Tuning the mean nearest-neighbour distance of Cd3Cu3P4 (P-43m) by share of Cd replaced by Mg

Aim of this experiment: find the share of Cd replaced by Mg that brings the mean nearest-neighbour distance of Cd3Cu3P4 (P-43m) to 2.435 Å (tolerance 0.002 Å). Method: PBEsol, as implemented in VASP. In this protocol, the allowed settings are fixed to 0, 33.3, 66.7 and 100 %. Intermediate settings cannot be run.

The starting point is 33.3 %, with a result of 2.420 Å. That is too low. With one run we cannot tell which way to go, so a second run is made at 0 %. It gives 2.436 Å. This lies within the tolerance around the target of 2.435 Å, so the search ends after two runs. Between the runs, an interpolation puts the exact target of 2.435 Å near 2.1 %.